The question here is which of 13 crystals that contain selenium has an effective electron mass of 0.55 mₑ, to within 0.02 mₑ. We calculate the effective electron mass for one candidate at a time with PBE+D3 in SIESTA. For the structures, we used geometries relaxed with PBE+D3(BJ). The table below lists the band gap for each candidate, taken from earlier calculations.

```
candidate     structure  band gap (eV)
Bi2Sb2TeSe4S         Pm            0.3
GaIn5Se6             Cm            0.4
Ga4TeSe2S           R3m            0.6
GaIn3TeSe2S        P31m            0.4
Ga5In3Se8            Cm            0.6
Hg3SeS2              C2            0.9
Ga3In3Se4S2          Cm            0.7
MgSbSe3             R-3            0.9
SnSeS              P3m1            0.7
Ga8Se7S            P3m1            0.9
K4PbSeC             R3m            1.0
Ga8Te3Se3S2          Pm            0.6
Ga3InSe4           P3m1            0.6
```

Previous results for crystals that contain selenium point to a trend: a larger band gap mostly comes with a larger effective electron mass. The search follows this trend. For Ga5In3Se8, the first candidate, the calculated effective electron mass is 0.09 mₑ. Since the value is too low, a crystal with a larger band gap comes next. That is Hg3SeS2, at 0.9 eV, and it yields 0.54 mₑ. That matches the target of 0.55 mₑ, and the search stops after two runs.